Looking among crystals that contain boron for one with the wanted bulk modulus

The question here is which of 15 crystals that contain boron has a bulk modulus of 236 GPa, within 9 GPa. The bulk modulus is calculated with PBEsol in VASP, one candidate at a time.

The table below lists the formation energy for each candidate, taken from earlier calculations.

| candidate | structure | formation energy (eV/atom) |
|---|---|---|
| LuZr2B6 | R-3m | -0.98 |
| HfNbB2 | R-3m | -0.57 |
| InBAs2 | P-4m2 | 0.20 |
| B3P2N | P3m1 | -0.31 |
| Zr2VB6 | R-3m | -0.90 |
| MgScB4 | Pmmm | -0.52 |
| Al2GaB3N6 | P31m | -0.91 |
| ScB2C2 | P4/mbm | -0.42 |
| Al2BAsP2 | I-4m2 | -0.22 |
| InB2Sb2As | Imm2 | 0.27 |
| Ta2AlB6 | R-3m | -0.50 |
| Al3BP3N | Amm2 | -0.58 |
| BPS3O | P1 | -0.75 |
| CuBSeS | I2_12_12_1 | -0.27 |
| LiGeBSe4 | I-4 | -0.43 |

In earlier results for crystals that contain boron, the ones with a higher formation energy were mostly the ones whose bulk modulus was lower, and that guided the order of the search.

Starting with BPS3O, the result was 44 GPa.

The result lies below the target. The next candidate was LuZr2B6, with a lower formation energy of -0.98 eV/atom, and it gave 230 GPa.

That matches the target of 236 GPa within the tolerance, so this is the crystal I was looking for. It took two runs to find it.